Selection of a crystal with a specified bulk modulus from crystals of space group P31m that contain sulfur

It was to be determined which of 11 crystals of space group P31m that contain sulfur has a bulk modulus of 47.92 GPa within 0.60 GPa. Candidates were calculated one after the other using UPET 0.3.1 at the PET-MAD-S 1.6 level. For each candidate, the formation energy was determined in earlier calculations. These values are listed in the following table.

```json
[
  {"candidate": "Mg3Zn3Cd4Hg2S12", "formation energy (eV/atom)": -0.9667},
  {"candidate": "Mg3Zn6Cd3Se11S", "formation energy (eV/atom)": -0.9762},
  {"candidate": "Mg3Cd3TeSe2S3", "formation energy (eV/atom)": -1.1029},
  {"candidate": "Ga2InCu3Se3S3", "formation energy (eV/atom)": -0.5213},
  {"candidate": "Mg3Zn3CdHg5S12", "formation energy (eV/atom)": -0.8119},
  {"candidate": "Zn6Te3Se2S", "formation energy (eV/atom)": -0.7083},
  {"candidate": "Mg3TeS2", "formation energy (eV/atom)": -1.4393},
  {"candidate": "Mg6SeS5", "formation energy (eV/atom)": -1.6433},
  {"candidate": "Zn6Te3SeS2", "formation energy (eV/atom)": -0.7163},
  {"candidate": "GaIn2Cu3Se3S3", "formation energy (eV/atom)": -0.5227},
  {"candidate": "Mg3Cd3Te2SeS3", "formation energy (eV/atom)": -1.0332}
]
```

Earlier results for crystals of space group P31m that contain sulfur show that those with a higher formation energy mostly have a higher bulk modulus. This is used to guide the choice of candidates.

A first calculation for Zn6Te3Se2S gave 54.48 GPa.

A result above the target was obtained, so Mg3Cd3Te2SeS3 was selected, having a lower formation energy of -1.0332 eV/atom. The calculation gave 47.72 GPa.

The target of 47.92 GPa is thus met within the tolerance, and the search is concluded after two runs.